We search 13 crystals that contain gold for one with a mean nearest-neighbour distance of 2.71 Å. A deviation of up to 0.01 Å is accepted. Each candidate is calculated in turn with OFR2 in VASP. For every candidate, the mean atomic mass is known beforehand. The following table gives it.

```
candidate,structure,mean atomic mass (u)
InAuPd,half-Heusler,139
In2Au,antifluorite,142
CuAu,CsCl type,130
CdAu2SnTe4,I-42m,142
NiAuSn4,P4/mmm,122
AuPdSn4,P4/mmm,130
InAuPd2,P4/mmm,131
InAg2Au,P4/mmm,132
ZrAlAu,half-Heusler,105
TiAlAu,half-Heusler,91
AuSn,R-3m,158
Ti3Au,Pm-3n,85
In3Au,Fm-3m,135
```

Earlier results for crystals that contain gold help here. In them, mean atomic mass and mean nearest-neighbour distance mostly increase together. The choice of candidate follows from this.

First, In3Au is calculated. Its mean nearest-neighbour distance is 3.11 Å.

The value lies above the target. So the next candidate should have a lower mean atomic mass. We take Ti3Au, whose mean atomic mass is 85 u. The result is 2.60 Å.

The last two results define a straight line. That line reaches the target at a mean atomic mass of about 96 u. Of the candidates left, TiAlAu is nearest (91 u). It yields 2.61 Å.

The value is too low. We therefore choose a crystal with a higher mean atomic mass. That crystal is NiAuSn4, with 122 u. It gives 2.75 Å.

A linear estimate from the last two results points to a mean atomic mass of about 113 u. The closest remaining candidate is ZrAlAu, with 105 u. Its result is 2.71 Å.

This is within the tolerance of the target. This crystal is the one we were looking for.